The task: among 13 crystals of the CsCl type, find one whose lattice parameter a is 3.01 Å, within 0.04 Å. We run PET-OMat-S in UPET 0.3.1 for one crystal at a time.

The table below gives the known mean atomic mass of each candidate.

| candidate | mean atomic mass (u) |
|---|---|
| NbCo | 75.9 |
| LaHg | 169.8 |
| TiNi | 53.3 |
| LaCd | 125.7 |
| LaZn | 102.1 |
| YRh | 95.9 |
| TiCu | 55.7 |
| TiFe | 51.9 |
| NaPb | 115.1 |
| FeRu | 78.5 |
| PtMo | 145.5 |
| CuPd | 85.0 |
| BeAu | 103.0 |

To choose, we use what earlier results show for crystals of the CsCl type. Those with a higher mean atomic mass mostly have a larger lattice parameter a as well.

1. First up is NbCo, with a lattice parameter a of 3.09 Å.
2. Too high. The next candidate should have a lower mean atomic mass. We choose TiNi, whose mean atomic mass is 53.3 u, and get 3.00 Å.

That is close enough to 3.01 Å. This crystal is the one we wanted.